Searching films with (010) faces for a given density of states near the Fermi level

In this exercise I search 12 films with (010) faces for a density of states near the Fermi level of 1.16 states/eV per atom, within 0.03 states/eV per atom, calculating one candidate at a time with PBEsol in Quantum ESPRESSO. Here is the mean nearest-neighbour distance of each candidate, as known from previous calculations.

| candidate | crystal structure | film | mean nearest-neighbour distance (Å) |
|---|---|---|---|
| FeNiB(010) | Ima2 | 10.0 Å | 2.0399 |
| Pt3Ge(010) | C2/m | 7.8 Å | 2.4573 |
| NiPdSi2(010) | Pmn2_1 | 10.7 Å | 2.3287 |
| HfWO4(010) | Pmmm | 17.1 Å | 1.9911 |
| CoNiSiGe(010) | Pmn2_1 | 5.3 Å | 2.3165 |
| TiCuMo2(010) | – | 9 Å, Cu at the surface | 2.5438 |
| TiNbMo2(010) | – | 9 Å, Nb at the surface | 2.6453 |
| AgPt2Ir(010) | – | 8 Å, Ag at the surface | 2.6742 |
| TiVSi4(010) | Amm2 | 6.9 Å | 2.4400 |
| ZrHfMo2C4(010) | C2/m | 4.7 Å | 2.1073 |
| TaNbW2Mo2(010) | Amm2 | 4.5 Å | 2.5992 |
| YMgRu(010) | Cmcm | 4.5 Å | 2.7259 |

In earlier results for films with (010) faces, the mean nearest-neighbour distance and the density of states near the Fermi level mostly rise together: a larger mean nearest-neighbour distance usually means a higher density of states near the Fermi level. I let this guide the search.

My first calculation is for NiPdSi2(010), which gives 0.34 states/eV per atom. The result is below the target. I therefore choose YMgRu(010), with a larger mean nearest-neighbour distance of 2.7259 Å, and get 1.19 states/eV per atom. This is the crystal I was after, which ends the search.